### Finding the share of B replaced by Al that gives BN (single layer) a specified band gap

This problem asks for the share of B replaced by Al that brings the band gap of BN (single layer) to 4.637 eV, within 0.090 eV. Each run is a PBE calculation in VASP. The settings for which runs can be made are limited to 0, 25, 50, 75 and 100 %. Values between or beyond these cannot be calculated.

The first run, at 100 %, gives 2.904 eV. The first run, at the extreme setting, gave a value that was too low, which leaves only one direction open. The run at 50 % comes next and yields 3.347 eV. The last step went in the right direction but not far enough, so the next run is made further on, at 25 %. It gives 4.074 eV. Taking the last two runs and assuming a straight line, the target is expected near 6 %. The nearest possible setting is 0 %, and it gives 4.661 eV. The result agrees with the target of 4.637 eV within the tolerance, so the search is complete after four runs.